The question is which of 8 crystals of space group R3m comes within 0.01 mₑ of an effective hole mass of 0.10 mₑ. Calculations with PBEsol in VASP check one candidate at a time. Earlier calculations give the band gap of each candidate:

| candidate | band gap (eV) |
|---|---|
| LuGaO3 | 1.3 |
| Zn4CdSe3S2 | 1.2 |
| Si9Ge | 0.4 |
| Ga2CS | 0.8 |
| Al4InSb2As3 | 0.4 |
| Mg3Zn4HgS8 | 1.8 |
| AlGa6As5P2 | 0.8 |
| AlIn6As2P5 | 0.3 |

For crystals of space group R3m, earlier results link a larger band gap to a larger effective hole mass in most cases. The search uses this to pick candidates.

For Si9Ge, the first candidate, the calculation gives 0.21 mₑ. The result exceeds the target. We move to a smaller band gap and pick AlIn6As2P5 (0.3 eV), which gives 0.10 mₑ. This is the crystal sought. The search takes two runs in all.